For Al2O3 (R-3c), the aim was to find the biaxial strain in the (0001) plane at which the static permittivity reaches 10.82, to within 0.06. The calculations were made with PBE in VASP. Please keep in mind that the runs are restricted to -3.6, -2.4, -1.2 and 0 %.

I began at -3.6 %, which gave 9.53. -2.4 % was tried next, because the first run, made at the end of the range of settings, gave a value that was too low and left candidates on one side only. It gave 9.89. The last two runs, joined by a straight line, suggest about +0.7 %. At 0 %, the nearest setting available, the result was 10.79. As this is within the tolerance, no further runs were needed. The search took three runs in total.